Tuning the density of states near the Fermi level of AuO2F6 (P-1) by varying the pressure

I wanted to know at which pressure the density of states near the Fermi level of AuO2F6 (P-1) would come to 0.96 states/eV per atom, within 0.01 states/eV per atom. This was worked out with rev-vdW-DF2 calculations in VASP. For this question, the available settings were 0, 2, 4 and 8 GPa, and each run used one of these values.

The first run, at 0 GPa, gave 1.00 states/eV per atom.

With the first result too high at the outermost setting, only one direction was left to search. I then ran 2 GPa, and it gave 0.93 states/eV per atom.

The results for 0 GPa and 2 GPa, two neighbouring settings, bracketed 0.96 states/eV per atom, but neither was close enough. The search therefore ended without a match. 2 GPa was the closest, giving 0.93 states/eV per atom, and a straight line between the two points crossed the target near 1.1 GPa.